## Selection among crystals that contain yttrium by density

The aim is to identify which of 12 crystals that contain yttrium has a density of 5.3 g/cm³, within 0.1 g/cm³. The density is calculated for one candidate at a time, using PBE in VASP.

Each candidate is listed below together with its mean atomic mass, which is already known.

| candidate | structure | mean atomic mass (u) |
|---|---|---|
| YFeAsS | P4/nmm | 62.9 |
| YTaPb2O6 | Amm2 | 78.0 |
| La2YAlO6 | P-6m2 | 49.0 |
| YTaGe2O6 | Fm-3m | 51.1 |
| YSc4N5 | R-3m | 33.9 |
| YSc4GaN6 | P2/c | 35.2 |
| YCrO3 | Pnma | 37.8 |
| LaYRu4P4 | C2/m | 75.6 |
| YAlN2 | P-4m2 | 36.0 |
| LuYSe2F2 | R-3m | 76.6 |
| YGaP2 | P3m1 | 55.1 |
| YSc4Al2InN8 | Cm | 34.3 |

Earlier results for crystals that contain yttrium show that those with a higher mean atomic mass mostly have a higher density. This relation is used to guide the choice of candidates.

LaYRu4P4 is taken as the first candidate. The calculated density is 7.6 g/cm³.

The target has been exceeded, which calls for a lower mean atomic mass. The next candidate is La2YAlO6, with 49.0 u, and the result is 5.3 g/cm³.

This crystal is therefore the one sought, and the search ends after two runs.